### Search among crystals of 5 elements for a given elastic constant C11

Among 14 crystals of 5 elements, one with an elastic constant C11 of 39.1 GPa, within 9.0 GPa, is sought. The elastic constant C11 is obtained with MACE-MPA-0 in MACE, one candidate per run. Earlier calculations give the formation energy for every candidate, as shown in the following table.

| candidate | formation energy (eV/atom) |
|---|---|
| MgTiZnSnO6 (R3) | −2.3695 |
| Rb2KTa2NbO9 (P3m1) | −2.6813 |
| ZrHfSiGeS8 (I-4) | −0.8581 |
| CsRbAgAsCl6 (F-43m) | −1.3132 |
| BaSrCuTeO2 (P4/mmm) | −1.8014 |
| Ba2Ca2BiSbS (I4mm) | −1.3431 |
| BaSrHfRuO6 (F-43m) | −2.7162 |
| BaNaCePO6 (F-43m) | −2.6277 |
| LaScAlGaO6 (R3) | −3.0762 |
| Cu2SiGeAs2S2 (R3m) | −0.2555 |
| MgZnCd2Se2S2 (P3m1) | −0.8320 |
| KBaZrNbO6 (F-43m) | −3.0008 |
| AlGaIn2Cd2O8 (R3m) | −1.8427 |
| KNaTaNbO6 (R3) | −2.6848 |

The candidates are crystals of 5 elements. For such crystals of 5 elements, earlier results link a higher formation energy with a lower elastic constant C11 in most cases. The choice relies on this link.

1. Starting with KNaTaNbO6, the result is 183.1 GPa.
2. To bring the value down, CsRbAgAsCl6 is calculated next, with a higher formation energy of −1.3132 eV/atom. It yields 34.1 GPa.

This crystal meets the target, which ends the search.